To find the biaxial strain in the (0001) plane at which the in-plane stress of Si2Ge (P-3m1) comes to 2.0 GPa within 0.4 GPa, we ran Tersoff calculations in LAMMPS. Only the settings -2, -1, +1 and +2 % were available for the runs.

At -2 %, the first calculation gave -4.3 GPa. Because more stretching needs more tensile stress and the last result was too low, the next setting followed directly: +1 %. Its run gave 2.0 GPa. With that, the target was met and the search was closed.